The task is to find a crystal with a work function of 5.3 eV, within 0.1 eV. There are 9 films that contain selenium to choose from. We calculate them one by one with PBEsol in the unnamed code.

Earlier calculations give the mean nearest-neighbour distance of each candidate. The table below lists them.

```
candidate           crystal structure                    film  mean nearest-neighbour distance (Å)
MnSe2(001)                          –  9 Å, Se at the surface                                2.363
LaLuSe2(110)                        –  8 Å, Lu at the surface                                2.838
CsSeO4(001)                  I4_1/amd                  10.9 Å                                1.894
Te11Se(001)                        C2                  17.7 Å                                2.871
PtTeSe(11-20)                    P3m1                   7.8 Å                                2.509
SnPb4Se5(010)                    R-3m                   6.4 Å                                2.812
Ba2TiMnSe5S(10-10)                  –  12 Å, S at the surface                                2.568
Pt2TeSe2S(010)                     Cm                   5.7 Å                                2.402
SnPb2Se3(11-20)                 P-3m1                   6.4 Å                                2.890
```

Earlier results for films that contain selenium show a pattern. Those with a larger mean nearest-neighbour distance mostly have a smaller work function. We use this to choose the next candidate. First we calculate CsSeO4(001). Its work function is 7.5 eV. Too high. We need a larger mean nearest-neighbour distance, so we take PtTeSe(11-20) (2.509 Å). It gives 5.1 eV. Linear estimate puts the mean nearest-neighbour distance at about 2.458 Å, so Pt2TeSe2S(010) (2.402 Å) is next. It gives 5.3 eV. With this crystal the search is complete.